Here the question is at which strain along [100] under uniaxial stress the transverse strain of Si4GeSnN8 (P1) comes to 0.55 % (within 0.05 %). Calculations with SevenNet-l3i5 in SevenNet 0.13.0 provide the answer. Runs are available at -2.4, -1.2, +1.2 and +2.4 % and at no other settings.

Beginning at +2.4 %, we find -0.53 %. The value so far is too low. Since a crystal that is stretched in one direction usually shrinks across it, the next run moved to +1.2 %, which gave -0.27 %.

Following a straight line through the two most recent runs, we expect the target around -2.6 %. At -2.4 %, the nearest available setting, we obtain 0.54 %. This is close enough to 0.55 % to satisfy the tolerance, and the search stops at this point.

All of the runs described above are summarised in the following table, in chronological order.

\begin{tabular}{lr}
\hline
strain (\%) & transverse strain (\%) \\
\hline
2.4 & -0.53 \\
1.2 & -0.27 \\
-2.4 & 0.54 \\
\hline
\end{tabular}